We have 11 crystals that contain phosphorus and want one whose minimum optical phonon frequency is 227.4 cm⁻¹, plus or minus 8.0 cm⁻¹. One candidate at a time, we calculate it with MACE-MPA-0 in MACE.

The table below lists the bulk modulus for every candidate, taken from earlier calculations.

```
candidate          bulk modulus (GPa)
WP (WC type)                      312
In3AsPN (Cm)                       70
Ga2In3As2P3 (R3m)                  62
Al3Ga3PN5 (Cm)                    135
AlB4PN4 (R3m)                     242
Al4GaAsP4 (Cm)                     92
Al3As2P (Imm2)                     89
Al5Sb2P3 (R3m)                     75
Al3CuP2S2 (P-4m2)                  83
Ga5P4N (R3m)                       82
Al2In5As5P2 (R3m)                  61
```

The choice is guided by earlier results for crystals that contain phosphorus, in which a higher bulk modulus mostly came with a higher minimum optical phonon frequency.

The first candidate is In3AsPN, which gives 43.1 cm⁻¹.

Too low. We go to a higher bulk modulus and take AlB4PN4, whose bulk modulus is 242 GPa. That gives 138.6 cm⁻¹.

Since that's too low, we look for a higher bulk modulus. For WP the bulk modulus is 312 GPa, and the result is 290.2 cm⁻¹.

So where does that leave us? Going by the results so far and the rule we used to steer the search, the crystal we want should have a bulk modulus somewhere between 242 GPa and 312 GPa. None of the candidates we haven't tried yet falls in that window. The closest we got was WP, at 290.2 cm⁻¹, so after three runs this is where the search ends without a match.